Which of 8 crystals of space group Pm that contain tin has a density of states near the Fermi level of 0.34 states/eV per atom, within 0.01 states/eV per atom? The density of states near the Fermi level is calculated for one candidate at a time, with PBEsol in Quantum ESPRESSO.

Earlier calculations give the mean nearest-neighbour distance for every candidate, as shown in the table.

```
candidate     mean nearest-neighbour distance (Å)
In2Ag2Au3Sn3                                 2.84
LiAg5Sn2                                     2.88
InCuAgSn                                     2.70
Ni4SiSn3                                     2.42
CdAg2Sn                                      2.91
NiCu2Sn                                      2.58
Cu3Ag3Sn2                                    2.74
CuAg5Sn2                                     2.85
```

For crystals of space group Pm that contain tin, earlier results suggest that the mean nearest-neighbour distance and the density of states near the Fermi level tend to move in opposite directions. Candidates with a larger mean nearest-neighbour distance are therefore expected to have a lower density of states near the Fermi level. The search begins with CuAg5Sn2. Its density of states near the Fermi level is 0.26 states/eV per atom. The result lies below the target. The next candidate therefore has a smaller mean nearest-neighbour distance: InCuAgSn, at 2.70 Å, which gives 0.34 states/eV per atom. This is the crystal that was sought, and no further candidates need to be checked.